Calculations with r2SCAN in GPAW are used to find the biaxial strain in the (0001) plane that brings the volume per atom of SiC (P3m1) to 10.39 Å³, within 0.04 Å³. Calculations are available only at the following settings: -1.5, 0, +1.5 and +3 %.

Starting at +3 %, the value comes out as 10.96 Å³.

The result is too high, and because stretching a crystal usually gives it more volume, the next setting is 0 %. It yields 10.38 Å³.

This is within the tolerance, which ends the search after two runs.

By interpolation, the setting for exactly 10.39 Å³ is about +0.05 %.